Among 10 crystals that contain selenium, a crystal with a formation energy of -0.21 eV/atom, within 0.02 eV/atom, was sought. Candidates were calculated one after another with PBE+D4 in CP2K. Earlier calculations had provided the mean nearest-neighbour distance for every candidate. These values are given in the following table.

```
candidate           mean nearest-neighbour distance (Å)
Sb2Se2O (P4/nmm)                                 2.5359
Cd3HgSe4 (Pm)                                    2.6638
Al2SeS (P-6m2)                                   2.3825
In4TeSe2S (P3m1)                                 2.6869
Sb2Se3 (C2/m)                                    2.6911
GaSbTeSe2 (R3m)                                  2.7707
Li3PSe3S (Cm)                                    2.2641
BiSe3 (P4/mmm)                                   2.7791
CdSe (zinc blende)                               2.6571
MgZnSe2 (R3m)                                    2.4933
```

Among crystals that contain selenium, earlier results had shown that a larger mean nearest-neighbour distance was mostly accompanied by a higher formation energy. I used this to choose the next candidate.

1. For the first candidate, In4TeSe2S, the calculation gave a formation energy of -0.46 eV/atom.
2. As the result lay below the target, BiSe3 was taken next for its larger mean nearest-neighbour distance of 2.7791 Å, and it gave 0.17 eV/atom.
3. A straight line through the last two results gave about 2.7235 Å for the mean nearest-neighbour distance at the target. The candidate left closest to this was Sb2Se3, at 2.6911 Å, and it gave -0.21 eV/atom.

It was thus the crystal the search had aimed at, and no further candidates were examined.